# Biaxial strain in the (001) plane as a route to a target volume per atom in ZnS (zinc blende)

Task: find the biaxial strain in the (001) plane that gives ZnS (zinc blende) a volume per atom of 19.282 Å³, within 0.020 Å³. The answer comes from PBEsol calculations done in Quantum ESPRESSO. Only -1, 0, +1 and +2 % are possible as settings for the runs.

The first run, at -1 %, gives 18.998 Å³.

The current result is too low, and stretching a crystal usually gives it more volume. The search therefore continues with 0 %, which gives 19.150 Å³.

A straight line through the last two runs reaches the target at about +0.9 %. The nearest available setting is +1 %, which gives 19.293 Å³.

This is within the tolerance. The search is complete.